Target: density of W4Se5S3 (P3m1) equal to 8.666 g/cm³, tolerance 0.010 g/cm³. Variable: strain along [0001] under uniaxial stress. Method: MACE-MPA-0+D3(BJ). Program: MACE 0.3.16. Runs are available only at the following settings: 0, +0.75, +1.5 and +2.25 %.

The first run is made at 0 % and gives 8.698 g/cm³. The current result is too high. It is known that stretching a crystal usually lowers its density. Accordingly, +1.5 % is chosen next. Result: 8.585 g/cm³.

Assuming a linear dependence between the last two runs gives +0.42 %. The closest setting available, +0.75 %, yields 8.642 g/cm³. Since the target of 8.666 g/cm³ lies between the results for the adjacent settings 0 % and +0.75 %, and neither is within the tolerance, the search stops here. Best result: +0.75 %, with 8.642 g/cm³. The straight line joining both results crosses the target at roughly +0.43 %.

Runs, in chronological order:

| strain (%) | density (g/cm³) |
|---|---|
| 0 | 8.698 |
| 1.5 | 8.585 |
| 0.75 | 8.642 |